### Finding a wanted Young's modulus among crystals that contain indium

Among 13 crystals that contain indium, I wanted to find one with a Young's modulus of 85 GPa, allowing 3 GPa. Rather than calculating all of them, I computed the Young's modulus with GFN1-xTB in tblite for one candidate after another.

I begin with the volume per atom of the candidates, known from earlier calculations and given in the table below.

\begin{tabular}{lr}
\hline
candidate & volume per atom (Å³) \\
\hline
InB3P4 (I-42m) & 15.18 \\
AlGaInP3 (Cc) & 23.06 \\
InB5As3N3 (Cm) & 11.75 \\
In4AsP3 (P3m1) & 26.96 \\
AlGa4InAs5P (Cm) & 23.55 \\
Al4GaInAs2P4 (C2) & 22.45 \\
Al6Ga4In2As3P9 (P1) & 22.54 \\
Al2Ga2InAsP4 (Cm) & 22.61 \\
In7As2P5 (Imm2) & 26.98 \\
AlGa6InAs4P4 (P1) & 23.11 \\
Al2Ga3InP6 (C2) & 22.53 \\
AlGaIn4P6 (P3m1) & 24.74 \\
Al4Ga3InAs2P6 (Cm) & 22.36 \\
\hline
\end{tabular}

My choice is guided by earlier results for crystals that contain indium, in which those with a larger volume per atom mostly show a lower Young's modulus.

The search starts with Al2Ga2InAsP4. Its Young's modulus is 89 GPa.

Too high. The next choice is therefore AlGa6InAs4P4, with a larger volume per atom of 23.11 Å³. Its result is 83 GPa.

The search is over: this is the crystal that meets the target of 85 GPa.